Finding the biaxial strain in the (111) plane that gives Si (diamond) the desired in-plane stress

Calculations with PBEsol in ABINIT were used to determine at which biaxial strain in the (111) plane the in-plane stress of Si (diamond) comes to 5.0 GPa, within 0.5 GPa. Runs are available at -2.4, -1.2, +1.2 and +2.4 % and at no other settings, which means the setting in question can only be one of these.

The first run, at -2.4 %, gives -5.6 GPa.

It is known that more stretching needs more tensile stress. With the current value too low, this pointed the search toward +1.2 %, and the run there gave 2.5 GPa.

Drawing a straight line through the two most recent points puts the target at roughly +2.3 %, and the run at +2.4 %, the nearest available setting, yields 4.8 GPa.

This satisfies the tolerance, and the search is complete.